The question for Si2N2O (Cmc2_1) is at which share of Si replaced by Ge its volume per atom reaches 14.2 Å³, within 0.1 Å³. We answer it with PBE calculations in Quantum ESPRESSO 7.5. We can run the calculation at 0, 25, 50, 75 and 100 %, but not at settings between these values.

The search begins at 25 %, with a result of 12.7 Å³. The value is below the target. With only one point we cannot yet see the direction, so the next run was at 0 %, giving 12.2 Å³. A straight line through the last two runs reaches the target at about 100 %. The nearest setting available is 100 %, and it gives 14.3 Å³. That meets the target of 14.2 Å³ within the tolerance, which ends the search after three runs.